For CrGeTe3 (single layer), I searched for the biaxial strain in its plane that brings the ionisation energy to 5.106 eV ± 0.020 eV. All runs used PBE in VASP. Only the settings 0, +1.2, +2.4 and +3.6 % are open to me for calculations.

At 0 %, the first result was 4.958 eV. Because the first result was too low at the extreme setting, only one side of the range is left to search. I took +2.4 % next and obtained 5.231 eV. A straight line through the last two runs reaches the target at about +1.3 %. The nearest available setting is +1.2 %, which gave 5.101 eV. The result lies within the tolerance of the target, so no further runs are needed.